This section looks for a mean nearest-neighbour distance of 1.7734 Å, to within 0.0400 Å, among 15 crystals of four elements. The mean nearest-neighbour distance of each candidate is computed separately with PET-OMAD-S in UPET 0.3.1.

For all candidates, the mean atomic mass is known in advance:

| candidate | mean atomic mass (u) |
|---|---|
| AlGaIn2Se6 (R3) | 80.02 |
| Zr3Ta2MoC6 (P3m1) | 66.97 |
| Sr3ZrTi2O9 (P4/mmm) | 39.59 |
| GaInTeS (Pmn2_1) | 86.05 |
| SnPb4Te2S3 (I4mm) | 129.89 |
| Sc3Ga3WO12 (R3) | 37.89 |
| Ga2In3BN6 (P3m1) | 48.23 |
| TiTaWC3 (P3m1) | 74.78 |
| BSbAsP (R3m) | 59.62 |
| Al3GaIn8P12 (P1) | 60.04 |
| MgZn2CdTe4 (Cm) | 97.23 |
| Cu2BiSbS4 (Pmn2_1) | 73.26 |
| Sr2NbBiO6 (P4/mmm) | 57.31 |
| Ca6As3Br2Cl (P31m) | 55.04 |
| SrScB4C4 (P4/m) | 22.39 |

Since earlier results for crystals of four elements mostly pair a higher mean atomic mass with a larger mean nearest-neighbour distance, the candidates are chosen accordingly.

1. We start with AlGaIn2Se6, which gives 2.5854 Å.
2. The value is too high, so we turn to SrScB4C4, whose mean atomic mass is lower at 22.39 u. Its result is 1.7504 Å.

This result lies within the tolerance, so this crystal is the one looked for.